## Selection of crystals of space group P4/nmm that contain arsenic with a given density

Among 13 crystals of space group P4/nmm that contain arsenic, a crystal with a density within 0.300 g/cm³ of 8.838 g/cm³ is sought. Each candidate is calculated in turn with PET-OMat-S, using UPET. The table below gives the known mean atomic mass of every candidate.

| candidate | mean atomic mass (u) |
|---|---|
| Mn2As | 62 |
| MnAuAs | 109 |
| SrPd2As2 | 90 |
| MnFeAs | 62 |
| NaMgAs | 41 |
| LaRh2As2 | 99 |
| LaIr2As2 | 135 |
| CuAuAs | 112 |
| KMgAs | 46 |
| LaCoAsO | 72 |
| SrCoAgAs2 | 81 |
| NiRhAs | 79 |
| LiMgAs | 35 |

Since earlier results for crystals of space group P4/nmm that contain arsenic mostly pair a higher mean atomic mass with a higher density, the candidates are chosen accordingly.

The search begins with LaCoAsO. Its density is 6.984 g/cm³. This is too low, so a crystal with a higher mean atomic mass is next: SrPd2As2, with a mean atomic mass of 90 u. It gives 7.299 g/cm³. Being below the target, this calls for a higher mean atomic mass. CuAuAs, at 112 u, gives 10.770 g/cm³. From a straight line through the two latest results, the target corresponds to a mean atomic mass of roughly 100 u. Among the remaining crystals, LaRh2As2 (99 u) is closest. Its result is 8.706 g/cm³. This crystal satisfies the tolerance and is the one looked for, and the search concludes after four runs.